This search looked for a crystal among 15 crystals of space group Imm2 with a Grüneisen parameter of 0.615, within 0.020. The Grüneisen parameter was computed one candidate at a time, with PBEsol in VASP.

The following table gives the bulk modulus of the candidates, which had been calculated earlier.

| candidate | bulk modulus (GPa) |
|---|---|
| Al3AsP2 | 81.85 |
| MgCd2S3 | 60.39 |
| Al3Sb2P | 62.48 |
| Mg4H5F3 | 66.02 |
| In3AsP2 | 62.83 |
| B3P2N | 207.49 |
| Sc3AlN4 | 174.60 |
| Ga2InAs3 | 63.48 |
| Ga3AsP2 | 79.27 |
| ZnCd2S3 | 66.68 |
| AlGaInSb3 | 49.18 |
| Al2InAs3 | 66.58 |
| AlB2P3 | 130.98 |
| AlGaInP3 | 78.88 |
| Al2InSb3 | 49.98 |

Earlier results showed a trend for crystals of space group Imm2: those with a higher bulk modulus mostly had a larger Grüneisen parameter. This guided which candidate was tried.

The search began with Sc3AlN4. Its Grüneisen parameter came out as 1.469. The value was too high. The next candidate therefore had a lower bulk modulus: AlGaInSb3, with 49.18 GPa, which gave 0.499. From a straight line through the last two results, the target corresponded to a bulk modulus of about 64.18 GPa. Among the candidates left, Ga2InAs3 was nearest at 63.48 GPa. Its result was 0.719. A straight line through the last two results put the target at a bulk modulus of about 56.72 GPa. Of the remaining candidates, MgCd2S3 came closest, with 60.39 GPa, and it gave 0.430. This was too low, so a crystal with a higher bulk modulus was chosen next: In3AsP2, whose bulk modulus was 62.83 GPa. It gave 0.608. This matched the target of 0.615, and the search was stopped.